The target is an electron affinity of 2.6 eV, within 0.1 eV. There are 10 films that contain selenium to choose from. Each is calculated in turn with HSE06@PBE in GPAW 26.7.0. The crystal structures were relaxed beforehand with another method, r2SCAN.

Earlier calculations give the band gap of each candidate. The table lists these values.

```
candidate	crystal structure	film	band gap (eV)
ZnCdSe2(010)	Pmc2_1	14.4 Å	2.09
ZnHgSeS(11-20)	P3m1	4.1 Å	3.03
MgZn2Se3(010)	Imm2	12.2 Å	2.94
Li3AlGa2Se3S3(010)	Cm	16.5 Å	2.00
Cd3TeSeS(100)	Imm2	4.4 Å	2.37
GeSnTeSe(11-20)	R3m	10.5 Å	0.86
ZnCdTeSe(11-20)	R3m	4.3 Å	2.87
Cd4TeSeS2(010)	Cm	8.6 Å	2.28
Ca2TeSe(11-20)	R3m	4.7 Å	3.31
Pb6Te5Se(10-10)	P-3m1	7.8 Å	1.08
```

Earlier results for films that contain selenium show a trend. Those with a larger band gap mostly have a smaller electron affinity. We use this to guide the choice. Li3AlGa2Se3S3(010) is the first candidate. It gives 4.0 eV. The result is above the target. The next choice is ZnHgSeS(11-20), with a larger band gap of 3.03 eV. It gives 3.6 eV. The value exceeds the target. Ca2TeSe(11-20), whose band gap is larger at 3.31 eV, is calculated next. It gives 2.6 eV. This is the crystal we were looking for. No more candidates are needed.